Adjustment of the density of ZrTi3Nb2N6 (P3m1) by variation of the pressure

This page records a search for the pressure that gives ZrTi3Nb2N6 (P3m1) a density of 6.79 g/cm³, within 0.01 g/cm³. All runs were made with PBE in Quantum ESPRESSO. Only the settings 0, 4, 8 and 12 GPa can be used for the runs.

The search is started at 8 GPa, where 6.88 g/cm³ results. It is known that pressure raises the density. With the current value too high, the search was therefore moved to 0 GPa, which gave 6.70 g/cm³. A straight line through the last two runs reaches the target at about 4.0 GPa. The nearest available setting, 4 GPa, gives 6.79 g/cm³. This result is accepted, as it falls within the tolerance of the target. The search required three runs.